Here the question was which of 12 crystals that contain indium reaches a minimum direct gap of 3.9 eV, to within 0.1 eV. The candidates were done one after another with r2SCAN in VASP 6.6.1.

We already have the volume per atom of each candidate from previous calculations. They are:

| candidate | structure | volume per atom (Å³) |
|---|---|---|
| NbInO4 | P2/c | 12.13 |
| In2Si2O7 | C2/m | 12.03 |
| Ga4InAs5 | I-4m2 | 23.86 |
| Y4InN5 | R-3m | 14.24 |
| Al5InAs5P | Cm | 23.26 |
| ScAl2InO6 | P-3m1 | 10.64 |
| YInN2 | P-3m1 | 13.66 |
| InCu7O4 | P2/m | 14.16 |
| InBi3Te5Se | Cm | 34.46 |
| Sc2Hf2InN5 | R-3m | 12.96 |
| In7As6P | R3m | 28.10 |
| Ga2InSbP2 | Imm2 | 24.54 |

For crystals that contain indium, earlier results suggest a trend: the volume per atom and the minimum direct gap tend to move in opposite directions, so those with a larger volume per atom mostly have a smaller minimum direct gap. This guides which one to pick.

The first candidate is Ga4InAs5, and its minimum direct gap comes out at 0.6 eV. Too low, so the next choice is a crystal whose volume per atom is smaller. That is ScAl2InO6, at 10.64 Å³, and it comes out at 3.8 eV. This is close enough to the target of 3.9 eV, so the search ends here, after two runs.